### Search among copper-doped crystals for a set maximum gap near the Fermi level

Which of these 10 copper-doped crystals has a maximum gap near the Fermi level of 0.781 eV, within 0.020 eV? We calculate the maximum gap near the Fermi level one candidate at a time, using rVV10 in the unnamed code.

The candidates and their distance to the site's neighbours, as found in earlier calculations, are as follows.

| candidate | crystal structure | defect | mean distance to neighbours (Å) |
|---|---|---|---|
| SnS2 | CdI2 type | Cu-doped, cell of 27 atoms | 2.4760 |
| SnPbTeSe | R3m | Cu-doped, cell of 28 atoms | 3.1218 |
| GeS | Pnma | Cu-doped, cell of 32 atoms | 2.2338 |
| MoSe2 | P6_3/mmc | Cu-doped, cell of 24 atoms | 2.5766 |
| SiSe2 | Ibam | Cu-doped, cell of 36 atoms | 2.3775 |
| SnPb3O4 | I4mm | Cu-doped, cell of 32 atoms | 1.9728 |
| GeSe | Pnma | Cu-doped, cell of 32 atoms | 2.3649 |
| Sb2S3 | Pnma | Cu-doped, cell of 40 atoms | 2.4491 |
| HgO | Pnma | Cu-doped, cell of 32 atoms | 1.9149 |
| InSe | R3m | Cu-doped, cell of 28 atoms | 2.7657 |

In earlier results for copper-doped crystals, distance to the site's neighbours and maximum gap near the Fermi level mostly move in opposite directions. A larger distance to the site's neighbours points to a smaller maximum gap near the Fermi level. The next candidate is picked on that basis. First candidate: Cu-doped SnPbTeSe. Its maximum gap near the Fermi level is 0.409 eV. The result is below target. We move to a smaller distance to the site's neighbours and pick Cu-doped InSe (2.7657 Å). Result: 0.374 eV. The run on Cu-doped InSe did not follow the distance to the site's neighbours trend. The result moved away from the target. The search goes on. A smaller distance to the site's neighbours is sought in the next candidate because the last result lies below the target. This leads to Cu-doped GeS, with 2.2338 Å, which gives 1.204 eV. A straight line through the last two results puts the target at a distance to the site's neighbours of about 2.5049 Å. Of those left, Cu-doped SnS2 comes nearest (2.4760 Å). It gives 0.395 eV. By a straight line through the last two results, the target lies near 2.3604 Å in distance to the site's neighbours. Cu-doped GeSe is closest at 2.3649 Å. It gives 0.771 eV. That matches the target of 0.781 eV. This is the crystal sought.